**Finding the share of Ga replaced by In that gives GaS (R-3m) the wanted Young's modulus**

Here we search for the share of Ga replaced by In that gives GaS (R-3m) a Young's modulus of 55.4 GPa, within 0.8 GPa. Each run is a calculation with rev-vdW-DF2 in VASP 6.6.1. We can only run the calculations at the following settings: 0, 25, 50, 75 and 100 %. Values in between are not available.

The calculation at 25 % comes first and gives 48.0 GPa.

That is too low, and one run alone does not tell us which way to go, so we make a second run at 0 %. It gives 55.3 GPa.

We have hit the target of 55.4 GPa closely enough, so no more runs are needed. In total the search took two runs.